Which of 9 crystals of space group C2/m has a Debye temperature of 333 K, within 9 K? The Debye temperature is calculated for one candidate at a time with r2SCAN in the unnamed code. Earlier calculations give the volume per atom of each candidate. They are listed below.

```
candidate  volume per atom (Å³)
Sr4GeSnO8                  13.8
MgTa2O6                    12.4
ZnCdHgO3                   13.2
NbRu4Mo                    14.8
Ni2BC                       8.1
GeSn3O8                    11.4
FeRu5Sn6                   19.5
V2Cd2O7                    14.1
MnRu5Sn6                   19.7
```

Earlier results for crystals of space group C2/m show that a larger volume per atom mostly goes with a lower Debye temperature. This guides the choice of candidates. Starting with Sr4GeSnO8 gives 502 K. Above the target. The search turns to FeRu5Sn6, whose volume per atom is 19.5 Å³, a larger value. Its result is 326 K. This crystal is the match. The search took two runs.